We look for the biaxial strain in the (111) plane that brings the minimum direct gap of RbAlO2 (Fd-3m) to 4.93 eV (tolerance 0.02 eV), calculating with HSE06@PBE in GPAW 26.7.0. The geometries used here had been relaxed with PBEsol first. Calculations can be done at -1.6, -0.8, 0, +0.8 and +1.6 % and at no other setting.

We start at 0 % and get 5.06 eV. The value is above the target. To see which way the setting acts, we try -0.8 % and get 5.09 eV. The direction was wrong. A run on the other side, at +0.8 %, gives 4.98 eV. Going by a straight line through the last two results, the target should be near +1.53 %. At +1.6 %, the nearest setting, we get 4.90 eV. Between +0.8 % and +1.6 % there are no other settings, and the target of 4.93 eV lies between their results. Neither result is within the tolerance, so no setting fits. The best we have is +1.6 %, giving 4.90 eV. A linear estimate places the target near +1.30 %.